What thickness of a film with (110) faces gives RbNaF2 (P4/mmm) the ionisation energy we want?

The aim is to find the thickness of a film with (110) faces that gives RbNaF2 (P4/mmm) an ionisation energy of 7.26 eV, within 0.01 eV. This is worked out with a series of calculations using HSE06@PBE in GPAW. The crystal structures were relaxed beforehand with r2SCAN, a different method from the one used for these values. Runs are possible at 5.3, 7.9, 10.6 and 13.2 Å, and at no other settings.

The first run, at 7.9 Å, gives 7.17 eV. The value is below the target, and it is not yet clear which way the setting should change. At 5.3 Å the result is 7.16 eV. That step went the wrong way, so the next run is on the other side, at 13.2 Å. It gives 7.26 eV. That is within the tolerance, so the search ends here after three runs.

The following table gathers the runs from start to finish, in the order they were made.

| thickness (Å) | ionisation energy (eV) |
|---|---|
| 7.9 | 7.17 |
| 5.3 | 7.16 |
| 13.2 | 7.26 |